Here there are 10 gold-doped crystals, and the goal is the one whose change in volume per atom comes to 0.400 %, within 0.080 %. Each candidate is calculated separately with EAM, using LAMMPS 22 Jul 2025.

Here is the distance to the site's neighbours for each candidate, taken from earlier calculations:

| candidate | crystal structure | defect | mean distance to neighbours (Å) |
|---|---|---|---|
| FeNi6Pt | Fm-3m | Au-doped, cell of 32 atoms | 2.531 |
| AlAg | P2/m | Au-doped, cell of 32 atoms | 2.863 |
| Ni | fcc | Au-doped, cell of 27 atoms | 2.537 |
| ZrNi5 | F-43m | Au-doped, cell of 24 atoms | 2.828 |
| NiCu | P4/mmm | Au-doped, cell of 32 atoms | 2.562 |
| Pt | hcp | Au-doped, cell of 36 atoms | 2.800 |
| Al2CuAg | P4mm | Au-doped, cell of 32 atoms | 2.807 |
| Fe3Ni4Pd3Pt2 | P2/m | Au-doped, cell of 24 atoms | 2.639 |
| TaPd3 | I4/mmm | Au-doped, cell of 36 atoms | 2.834 |
| CuPt7 | Fm-3m | Au-doped, cell of 32 atoms | 2.753 |

So, going by earlier results for gold-doped crystals, a larger distance to the site's neighbours mostly means a smaller change in volume per atom, and that is how the candidate is chosen.

We start with Au-doped Pt, and its change in volume per atom comes out as 0.299 %. Since that is too low, Au-doped CuPt7, with a smaller distance to the site's neighbours of 2.753 Å, is next. Result: 0.438 %. This is the one we wanted, and the search ends after two runs.